# Tuning the change in volume per atom of Sr2CaMoO6 (Fm-3m) by pressure

This entry determines the pressure at which the change in volume per atom of Sr2CaMoO6 (Fm-3m) reaches -2.3 %, within 0.3 %, using PBEsol calculations in VASP. Calculations are available only at the following settings: 2, 4, 6 and 8 GPa.

The first run, at 4 GPa, gives -2.9 %. Too low, and with only one point the trend is unknown. A run at 8 GPa gives -5.4 %. Going the other way, to 2 GPa, gives -1.5 %. Settings 2 GPa and 4 GPa sit next to each other, and their results enclose -2.3 % without either falling within the tolerance. Closest is 4 GPa, giving -2.9 %. A linear estimate puts the target at about 3.1 GPa.

The table below gives every run in the sequence in which it was performed.

```
pressure (GPa)  change in volume (%)
4                               -2.9
8                               -5.4
2                               -1.5
```